The question is at which biaxial strain in the (0001) plane the c-axis lattice thermal conductivity at 300 K of GaN (wurtzite) reaches 158.21 W/(m K), to within 3.00 W/(m K). We answer it by calculation with PBEsol in VASP 6.6.1. We should keep in mind that runs can only be made at the following settings: 0, +0.8, +1.6 and +2.4 %.

A first run at +1.6 % yields 177.01 W/(m K). That is too high, and from one run we cannot tell which way to go. So we try +0.8 % as well, which gives 195.31 W/(m K). If we draw a straight line through the last two points, it meets the target near +2.42 %. We take +2.4 %, the closest setting we have, and obtain 158.76 W/(m K). This is within the tolerance, and the search is complete after three runs.